Which value of the biaxial strain in the (0001) plane brings Zn2TeSe (R3m) to the wanted in-plane stress

My goal was an in-plane stress of -4.55 GPa for Zn2TeSe (R3m), within 0.40 GPa, by adjusting the biaxial strain in the (0001) plane. I did the calculations in LAMMPS at the Stillinger-Weber level. Of all the settings, only -2.4, -1.2, +1.2 and +2.4 % are open to me for runs.

Starting at +1.2 %, I got a value of 1.66 GPa. The value so far was too high. Since more stretching needs more tensile stress, I knew which side to go to, and the next run at -1.2 % gave -2.04 GPa.

A linear estimate from the two latest runs gives about -2.8 %. The nearest available setting is -2.4 %, and there the result was -4.52 GPa. This is close enough to -4.55 GPa, and the search ended with that run.